Among 12 crystals that contain aluminium, one with a band gap within 0.200 eV of 4.675 eV is sought. Calculations are performed with vdW-DF2 in SIESTA for a single candidate at a time. All structures were first relaxed using PBE, and the present calculations were performed on these relaxed structures.

The mean atomic mass of each candidate is already known and is listed below.

| candidate | mean atomic mass (u) |
|---|---|
| MgZnAl4O8 (F-43m) | 23 |
| Al5GaSb6 (Cm) | 78 |
| Al3CoNiPt (P4mm) | 66 |
| AlGaIn2O6 (R3) | 42 |
| Sr5Al9 (R-3m) | 49 |
| KNb2AlO6 (P4/mmm) | 35 |
| AlInSe3 (R3c) | 76 |
| Al2SiO5 (Pnnm) | 20 |
| ScAlIn2N4 (Cm) | 45 |
| AlPtMo6 (Pm-3) | 100 |
| CsAlH4 (I-4m2) | 27 |
| Al2GaBP4 (Pm) | 32 |

In earlier results for crystals that contain aluminium, the crystals with a higher mean atomic mass mostly have a smaller band gap. The search makes use of this.

1. For Al3CoNiPt, the first candidate, the band gap comes out as 0.000 eV.
2. This is too low, so a crystal with a lower mean atomic mass is taken next. The choice is Al2SiO5, with a mean atomic mass of 20 u, and it gives 4.967 eV.
3. A linear estimate from the two latest results gives a mean atomic mass of approximately 23 u. Of the candidates not yet calculated, MgZnAl4O8 lies nearest at 23 u, and it yields 4.623 eV.

Accordingly, this is the crystal sought, and the search is concluded.